Screening crystals that contain indium for a given band gap

The aim is to find, among 11 crystals that contain indium, a crystal whose band gap is 2.823 eV to within 0.070 eV. The band gap was computed with LDA in ABINIT 10.8.3, one candidate at a time. All structures were taken from an earlier relaxation with PBEsol.

The table below lists the mean atomic mass of each candidate, which is already known.

\begin{tabular}{lrr}
\hline
candidate & structure & mean atomic mass (u) \\
\hline
Na3ScIn2S6 & C2/m & 44.66 \\
LiIn2Rh & Heusler & 84.87 \\
In2AsP & P3m1 & 83.88 \\
Al2InSb3 & P3m1 & 89.01 \\
YIn2N3 & Immm & 60.09 \\
Ga3InP4 & P-43m & 55.99 \\
ScInO3 & R32 & 41.55 \\
GaInBP3 & P3m1 & 48.05 \\
InAu4Bi & R3 & 185.28 \\
GaInSb2 & R3m & 107.02 \\
Sc3InN & Pm-3m & 52.74 \\
\hline
\end{tabular}

The choice is guided by earlier results for crystals that contain indium: those with a higher mean atomic mass mostly have a smaller band gap. The first candidate is InAu4Bi, whose band gap comes out as 0.000 eV. This is too low, so the next candidate should have a lower mean atomic mass. We chose Ga3InP4, with a mean atomic mass of 55.99 u, which gives 1.064 eV. Since the result is too low, we moved to a lower mean atomic mass and calculated ScInO3 (41.55 u), obtaining 2.828 eV. This crystal is the one we were looking for, and the search ends here.